Reaching a set lattice parameter c in Zn2Cd2HgS5 (Cm) by changing the share of S replaced by Se

For Zn2Cd2HgS5 (Cm), which share of S replaced by Se brings the lattice parameter c to 9.91 Å, within 0.02 Å? We calculate it with Stillinger-Weber, using LAMMPS 22 Jul 2025. Only 0, 20, 60 and 80 % are possible settings for a run here.

We start at 0 % and get 9.77 Å.

The first run used a setting at the end of the range. Its result was too low. Only settings on one side remain. The next run uses 20 %. It gives 9.91 Å.

That is inside the tolerance. No further runs are needed.